Goal: a band gap of 2.4 eV, within 0.2 eV, among 13 crystals that contain gallium. One candidate per run, calculated with evGW@r2SCAN in VASP. Crystal structures come from a prior relaxation with HSE06. The following table gives the mean atomic mass of every candidate, known in advance.

```
candidate        structure  mean atomic mass (u)
Ga4SbAs3            P6_3mc                  78.2
Ga4SbAs3            Cmc2_1                  78.2
Ga4SbP3              P-43m                  61.7
Al3GaP4               Amm2                  34.3
LiGaS2               I-42d                  35.2
ScGaO3              Pmn2_1                  32.5
Sc2AlGa4InAs8           Pm                  69.4
GaP            zinc blende                  50.3
AlGa4In3As8             Pm                  78.1
GaAuS2               I-42d                  82.7
GaSb           zinc blende                  95.7
ScAlGa2O6             C2/m                  30.7
GaInAsP              I-4m2                  72.6
```

For crystals that contain gallium, the band gap is mostly smaller where the mean atomic mass is higher, according to earlier results. The next candidate is chosen on this basis.

First, ScGaO3 is calculated. Its band gap is 6.0 eV.

Next, with a higher mean atomic mass: AlGa4In3As8 (78.1 u), giving 0.8 eV.

The last two results give a linear estimate of about 64.1 u for the mean atomic mass, so Ga4SbP3, at 61.7 u, is next. It gives 1.3 eV.

Since the value is too low, the next candidate is GaP, whose mean atomic mass is lower (50.3 u). Result: 2.4 eV.

This crystal is the match, found after four runs.